# Finding a target electron affinity within films with (001) faces that contain oxygen

We search 8 films with (001) faces that contain oxygen for one with an electron affinity of 5.0 eV to within 0.1 eV. Candidates are calculated one after another using WC in Quantum ESPRESSO 7.5. The geometries were taken from a preceding relaxation with r2SCAN. For each candidate, the band gap from earlier calculations is given in the table below.

| candidate | crystal structure | film | band gap (eV) |
|---|---|---|---|
| SrZrO3(001) | Pnma | 8.6 Å | 3.517 |
| MoPbO4(001) | I4_1/a | 12.0 Å | 2.659 |
| HfMoN2O2(001) | C2/m | 13.0 Å | 1.219 |
| BiPO4(001) | Cmcm | 10.8 Å | 3.848 |
| CaMoO4(001) | I4_1/a | 8.5 Å | 3.373 |
| ZnWO4(001) | P2/c | 12.3 Å | 2.747 |
| MgO(001) | rock salt | 10.5 Å | 3.723 |
| Ta2O5(001) | C2/c | 8.0 Å | 3.050 |

For films with (001) faces that contain oxygen, earlier results indicate that the electron affinity is mostly smaller when the band gap is larger. The search makes use of this.

1. A first calculation for CaMoO4(001) yields 4.0 eV.
2. Since the result is too low, the next candidate should have a smaller band gap. We choose ZnWO4(001), with 2.747 eV, and obtain 5.0 eV.

No further crystals need to be examined, since this one meets the target within the tolerance.